Here the density of ZnPdRuPb (P4mm) should come out at 12.114 g/cm³, within 0.020 g/cm³. The unknown is the biaxial strain in the (001) plane. We search for it with PET-MAD-S 1.6 runs in UPET. Only a fixed set of settings is allowed: -1.6, -0.8, 0, +0.8 and +1.6 %.

Run one, at 0 %, returns 12.222 g/cm³. The result so far is too high. Physics gives a guide here: stretching a crystal usually lowers its density. Following it, we choose +0.8 % and obtain 12.105 g/cm³. That is close enough to 12.114 g/cm³. The search stops after two runs.